The task: find the thickness of a film with (10-11) faces at which Ti (hcp) has a density of states near the Fermi level of 1.554 states/eV per atom, give or take 0.040 states/eV per atom. Each trial is an r2SCAN calculation run in the unnamed code. Only the settings 6.6, 11, 15.4 and 19.8 Å are open to us, so we work with these.

The first run, at 6.6 Å, gives 1.993 states/eV per atom.

We began at one end of the range and got a value above the target. The search can only continue in one direction now. Trying 11 Å gives 1.550 states/eV per atom.

This meets the target of 1.554 states/eV per atom within the tolerance, which took two runs in all.